The task is to find the biaxial strain in the (001) plane at which the volume per atom of AlP (zinc blende) reaches 21.564 Å³, within 0.020 Å³. Each run is an RPBE calculation in VASP. The workflow accepts 0, +0.75, +1.5 and +2.25 % as settings and no others.

The first run, at 0 %, gives 21.236 Å³. The result is too low, and because stretching a crystal usually gives it more volume, the search moves to +1.5 %. This run gives 21.566 Å³.

The target of 21.564 Å³ is met within the tolerance after two runs. An interpolation between the runs puts the exact target of 21.564 Å³ near +1.491 %.